Calculations with rigid-ion Morse, run in LAMMPS, are used to find the strain along [001] under uniaxial stress at which SrCaZr2O6 (I-42m) has a density of 4.898 g/cm³ to within 0.006 g/cm³. The choice of setting is confined to -2, -1, 0, +1 and +2 %.

At 0 %, the first result is 4.924 g/cm³. With the result too high and given that stretching a crystal usually lowers its density, the search moves to +1 %: 4.895 g/cm³. The result is close enough to the target, and no further runs are needed. For exactly 4.898 g/cm³, interpolation between the runs gives a setting of about +0.90 %.